Finding the strain along [100] under uniaxial stress that gives CoCu (C2/m) the wanted mean nearest-neighbour distance

Using PET-OMat-S in UPET, we look for the strain along [100] under uniaxial stress at which the mean nearest-neighbour distance of CoCu (C2/m) equals 2.4783 Å to within 0.0020 Å. Keep in mind that calculations are available only at -1.6, -0.8, 0, +0.8 and +1.6 %, so the answer has to be one of these settings.

A first run at 0 % gives 2.4530 Å.

So far the result is too low. Recall that stretching a crystal usually moves its atoms apart. Following that, we try +0.8 % next and obtain 2.4671 Å.

A straight line through the last two runs reaches the target at about +1.44 %. The nearest available setting is +1.6 %, which gives 2.4769 Å.

This is within the tolerance, so the search stops here.